Out of 10 crystals of three elements, I looked for one with an effective hole mass of 2.52 mₑ, within 0.10 mₑ. Each candidate was calculated in turn using mBJ in VASP 6.6.1. All structures had first been relaxed with r2SCAN, and these relaxed structures were then used for the calculations. Earlier calculations give the band gap for every candidate, as shown in the following table.

```
candidate          band gap (eV)
ZrGe2O6 (C222)             6.483
AlGa2As3 (Cm)              1.722
Zn2BeS3 (R3m)              4.292
TaBiO4 (Cmmm)              2.833
CdGeAs2 (I-42d)            0.568
Zr2Pb3O7 (I4/mmm)          3.105
AlInO3 (R-3)               4.441
Ga2CdS4 (I-4)              3.526
Si7PbC8 (F-43m)            2.154
Y2Ge2O7 (C2/c)             6.237
```

The choice of candidates was guided by earlier results for crystals of three elements, in which a larger band gap is mostly accompanied by a larger effective hole mass.

1. First, Zr2Pb3O7 was calculated, and the result is 0.64 mₑ.
2. As this is too low, a crystal with a larger band gap was needed, and AlInO3, at 4.441 eV, gives 2.52 mₑ.

This is close enough to 2.52 mₑ to meet the tolerance, so this crystal is the one that was wanted.